Tuning the volume per atom of TiRuW2O8 (P2/m) through the biaxial strain in the (001) plane

At which biaxial strain in the (001) plane does the volume per atom of TiRuW2O8 (P2/m) reach 11.20 Å³, to within 0.01 Å³? Calculations with PBE in Quantum ESPRESSO 7.5 answer the question. The available runs cover 0, +1, +2 and +3 % and nothing in between.

We start at 0 % and obtain 11.11 Å³.

It is known that stretching a crystal usually gives it more volume. With the current value too low, the search moves to +2 % and obtains 11.26 Å³.

A straight line through the last two runs reaches the target at about +1.2 %. The nearest available setting is +1 %, which gives 11.19 Å³.

The value meets the target of 11.20 Å³ within the tolerance. The search is complete after three runs.